The study seeks the strain along [1-100] under uniaxial stress at which VMoS4 (P-6m2) has a transverse strain of 0.434 %, within 0.040 %. We run rev-vdW-DF2 in VASP to find it. Runs are available at -2, -1, +1 and +2 % and at no other setting.

The first run, at +1 %, gives −0.199 %. It is known that a crystal that is stretched in one direction usually shrinks across it. As the present result is too low, the search continues with −1 % and finds 0.207 %. Drawing a straight line through the last two results places the target near −2.1 %. We take −2 %, the nearest setting we can use, and obtain 0.428 %. This falls inside the tolerance, and no further run is needed.